### Screening crystals of two elements for a given Young's modulus

Among 11 crystals of two elements, we look for a Young's modulus of 127.1 GPa within 9.0 GPa, calculating one candidate after another with PET-OMAD-S in UPET. Earlier calculations already provide the mean nearest-neighbour distance for every candidate, listed here.

\begin{tabular}{lr}
\hline
candidate & mean nearest-neighbour distance (Å) \\
\hline
AlOs (CsCl type) & 2.5914 \\
LiAg (I4\_1/amd) & 2.7664 \\
VW (CsCl type) & 2.6430 \\
VW3 (Fm-3m) & 2.6933 \\
YBi (rock salt) & 3.1180 \\
Ge7C (P3m1) & 2.2719 \\
CaGe (Cmcm) & 2.8236 \\
VW3 (Cmmm) & 2.6462 \\
Sn3N4 (P6\_3) & 2.0321 \\
TiCu (R-3m) & 2.6565 \\
YMg (CsCl type) & 3.2542 \\
\hline
\end{tabular}

Among crystals of two elements, a larger mean nearest-neighbour distance has mostly gone with a lower Young's modulus in earlier results, and the search uses this as a guide. The first result, for LiAg, is 57.9 GPa. Too low. The next choice is AlOs, whose mean nearest-neighbour distance of 2.5914 Å is smaller, and its result is 291.3 GPa. From the last two results, a linear estimate points to a mean nearest-neighbour distance of roughly 2.7145 Å. Among those left, VW3 (Fm-3m) is closest with 2.6933 Å. It returns 265.5 GPa. Status: no match found. The rule guiding the search, together with the results so far, puts the required mean nearest-neighbour distance between 2.6933 Å and 2.7664 Å. None of the candidates not yet computed lies there. Closest result: LiAg, with 57.9 GPa.